The target is a surface energy of 0.475 J/m², within 0.060 J/m². There are 11 films that contain cadmium to choose from. Each is calculated in turn with r2SCAN in the unnamed plane-wave code.

For each candidate, earlier calculations provide the mean nearest-neighbour distance. These values are given in the table.

```
candidate           crystal structure    film  mean nearest-neighbour distance (Å)
Zn2Cd3Te3S2(11-20)                R3m   4.3 Å                                2.497
CdO(10-10)                   wurtzite   9.4 Å                                2.130
Cd2SiSnP4(100)                    I-4  11.5 Å                                2.359
Mg2CdHgTe4(11-20)                P3m1   9.2 Å                                2.761
Mg2CdO3(10-10)                  P-3m1   8.1 Å                                1.992
CdGeAsP(11-20)                    R3m   4.1 Å                                2.355
HgCdSe2(110)                   Pmn2_1  11.4 Å                                2.605
MgZn2Cd3O6(10-10)                P31m   5.1 Å                                1.953
CdGeN2(010)                    Pna2_1  10.3 Å                                1.921
Cd4TeS3(11-20)                   R-3m   9.7 Å                                2.666
Be4CdSe2S3(11-20)                 R3m   5.4 Å                                2.115
```

Among films that contain cadmium, a larger mean nearest-neighbour distance mostly goes with a lower surface energy. This follows from earlier results and guides the search.

The search begins with CdGeAsP(11-20). Its surface energy is 0.238 J/m². Since the value is too low, we move to a smaller mean nearest-neighbour distance. The candidate is Be4CdSe2S3(11-20) (2.115 Å), which gives 0.444 J/m². This crystal is the one we looked for. The search ends here.